## Screening crystals of three elements for a chosen elastic constant C11

I looked among 12 crystals of three elements for an elastic constant C11 of 147.67 GPa, within 10.00 GPa. The elastic constant C11 was calculated for one candidate after another, with LDA in ABINIT 10.8.3.

For each candidate, the mean nearest-neighbour distance is already known from earlier calculations. I collect these values in the following table.

| candidate | structure | mean nearest-neighbour distance (Å) |
|---|---|---|
| LiZnP | half-Heusler | 2.42 |
| ZrCoP | half-Heusler | 2.42 |
| LiBeSb | P4/nmm | 2.60 |
| LiZnAs | half-Heusler | 2.51 |
| NbFeAs | half-Heusler | 2.42 |
| Al3As2P | I-4m2 | 2.40 |
| LiAgS | half-Heusler | 2.52 |
| LiZnN | half-Heusler | 2.07 |
| ScAlN2 | R-3m | 2.09 |
| In3As2P | I-4m2 | 2.57 |
| LiCdBi | half-Heusler | 2.90 |
| Al2SbAs | P-4m2 | 2.51 |

For crystals of three elements, earlier results indicate that a larger mean nearest-neighbour distance mostly goes with a smaller value of elastic constant C11, and I chose the candidates with this in mind.

A first run for In3As2P gives 109.35 GPa.

The result lies below the target, so the next candidate was LiZnAs, with a smaller mean nearest-neighbour distance of 2.51 Å. Its result is 119.46 GPa.

A straight line through the last two results puts the target at a mean nearest-neighbour distance of about 2.34 Å. Of the remaining candidates, Al3As2P comes nearest, at 2.40 Å. It gives 147.04 GPa.

I therefore take this crystal as the answer to the search, after three runs in total.